We seek the strain along [100] under uniaxial stress at which SrCaRu2O6 (I-42m) has a transverse strain of -0.9 %, to within 0.1 %. The transverse strain is calculated with PBE using VASP. Consider only -3, -1.5, +1.5 and +3 %, since runs at any other setting are not possible here.

Start with -3 %. The result is 1.0 %.

The current result is too high. It is known that a crystal that is stretched in one direction usually shrinks across it. The search therefore moves to +1.5 %, which gives -0.5 %.

From the last two runs, a linear estimate gives +2.7 %. The run at the nearest setting, +3 %, yields -0.9 %.

The value is accepted. In total, three runs were made.